## Adjusting biaxial strain in the (11-20) plane to bring Sr2LaRuO6 (R-3) to a target volume per atom

Question: at which biaxial strain in the (11-20) plane does the volume per atom of Sr2LaRuO6 (R-3) reach 14.68 Å³, within 0.06 Å³? I answer it with PBE calculations in Quantum ESPRESSO. I can only run the calculations at -3, -1.5, 0, +1.5 and +3 %.

Starting point: -1.5 %, giving 14.83 Å³.

Stretching a crystal usually gives it more volume. With the current value too high, that points me to -3 %, and the run there gives 14.55 Å³. I end the search without a match. 14.68 Å³ lies between the results for -3 % and -1.5 %, which are neighbours, yet both miss by more than the tolerance. -3 % comes nearest with 14.55 Å³. Interpolating linearly between them, I would expect 14.68 Å³ at about -2.3 %.